The aim is the biaxial strain in the (001) plane at which Ni2Pd2SiGe3 (Pm) has an in-plane stress of 2.3 GPa (tolerance 0.5 GPa). Runs were done with PET-OMat-S in UPET. There are no runs outside -3, -1.5, +1.5 and +3 %, so intermediate settings cannot be checked.

I began at +3 % and got 4.3 GPa.

Current result: too high. More stretching needs more tensile stress, so the correction points one way, and +1.5 % is the next run. It gives 2.3 GPa.

That is within the tolerance of the target, so the search stops here after two runs.